Suppose we want the volume per atom of AlGa4InN6 (Cmmm) to be 9.89 Å³, give or take 0.01 Å³. What strain along [001] under uniaxial stress is needed? Calculations with PBEsol, using VASP 6.6.1, will tell us. You cannot pick any setting you like, though. A run can be carried out at -1.6, -0.8, 0, +0.8 and +1.6 % only.

A first run at +1.6 % returns 9.91 Å³. With the value currently too high, we can use the fact that stretching a crystal usually gives it more volume. This points us to +0.8 %, which gives 9.88 Å³. This is near enough to 9.89 Å³, so we stop after two runs.